The task is to find, among 13 crystals that contain caesium, a crystal whose maximum zone-centre phonon frequency without LO shift is 154.37 cm⁻¹, allowing a deviation of 20.00 cm⁻¹. We calculate the candidates one after another with PET-OMat-S in UPET.

The following table gives the volume per atom for every candidate. These values were obtained in earlier calculations.

```
candidate    structure  volume per atom (Å³)
CsOs2S6          Fd-3m                  25.3
CsLaCl4           R-3m                  34.7
CsPbI2Cl          Pmmm                  45.7
Cs2Pb2BrCl5       Cmmm                  38.7
CsYV2O6         P4/mmm                  12.3
Cs2SnI5Cl         I4mm                  47.3
CsYMg8            C2/m                  30.0
Cs4MnNi3F12       R-3m                  16.9
CsSnBr3           Pnma                  39.5
CsYBr2Cl2          R3m                  35.2
CsYHf2O6        P4/mmm                  14.1
Cs2Mg2BiSb        P4mm                  38.7
Cs2GePbCl6      P4/mmm                  34.3
```

It helps to know a trend seen in earlier results for crystals that contain caesium: a larger volume per atom usually comes with a lower maximum zone-centre phonon frequency without LO shift. We rely on this trend when picking candidates.

For the first run we choose Cs2GePbCl6, and obtain 229.85 cm⁻¹.

Because this is too high, the next run is for Cs2Pb2BrCl5, a crystal with a larger volume per atom (38.7 Å³). It yields 226.52 cm⁻¹.

We are above the target, so we look for a larger volume per atom. The choice falls on CsSnBr3, with 39.5 Å³, which gives 162.82 cm⁻¹.

Since the value lies within the tolerance, this is the crystal we set out to find. In total the search required three runs.